Finding the biaxial strain in the (001) plane at which ScFeRh (Imma) reaches a target volume per atom

To answer at which biaxial strain in the (001) plane the volume per atom of ScFeRh (Imma) reaches 15.834 Å³ within 0.050 Å³, runs with PET-OMat-S in UPET 0.3.1 are carried out. Within this work, runs are possible at -3, -1.5, 0, +1.5 and +3 % and at no other settings.

First, 0 % is tried, giving 15.504 Å³. It is known that stretching a crystal usually gives it more volume. With the present value too low, the next run therefore uses +3 %, which yields 15.979 Å³. A straight line through the last two runs reaches the target at about +2.1 %. The nearest available setting is +1.5 %, and it gives 15.749 Å³. Between the neighbouring settings +1.5 % and +3 %, the results bracket the target of 15.834 Å³ without either falling inside the tolerance. The search therefore finds no suitable setting. Closest is +1.5 %, which gives 15.749 Å³, and a straight line between the two results meets the target at about +2.1 %.